Among 10 crystals of space group P4mm that contain arsenic, which has a volume per atom of 20.7 Å³, within 0.5 Å³? To find out, we calculated the volume per atom of one candidate at a time with PBE in the unnamed plane-wave code. Before the search, the mean atomic mass of each candidate was already available. It is listed below.

| candidate | mean atomic mass (u) |
|---|---|
| K3OsAs | 76 |
| Sn2As2Te | 103 |
| BiAsSe | 121 |
| AlInAsP3 | 52 |
| Os2ReAs3 | 132 |
| Sn4AsSe | 105 |
| Al2As | 43 |
| GaAs3 | 74 |
| Al2BAs2 | 43 |
| AsTe2 | 110 |

In earlier results for crystals of space group P4mm that contain arsenic, the mean atomic mass and the volume per atom mostly rise together, so that a higher mean atomic mass goes with a larger volume per atom. We use this to pick candidates.

1. The search begins with Al2BAs2. Its volume per atom is 17.5 Å³.
2. The result falls short of the target, which points to a crystal with a higher mean atomic mass. For AlInAsP3, with 52 u, the value is 19.9 Å³.
3. Too low a value calls for a higher mean atomic mass. The next candidate is GaAs3, at 74 u, and it gives 20.5 Å³.

This crystal satisfies the target of 20.7 Å³, which ends the search.